Using PET-MAD-S 1.6 in UPET, I searched for the biaxial strain in the (001) plane at which the calculated density of Hf4Co4Si7 (I4/mmm) equals 9.466 g/cm³ to within 0.020 g/cm³. Calculations can be carried out only at the following settings: -3, -2, -1 and 0 %.

The initial calculation at 0 % resulted in 9.315 g/cm³. Given that stretching a crystal usually lowers its density, and that the value so far was too low, the appropriate next setting was −1 %. At this setting I found 9.456 g/cm³. This is close enough to 9.466 g/cm³ to fall within the tolerance, so no further runs were needed.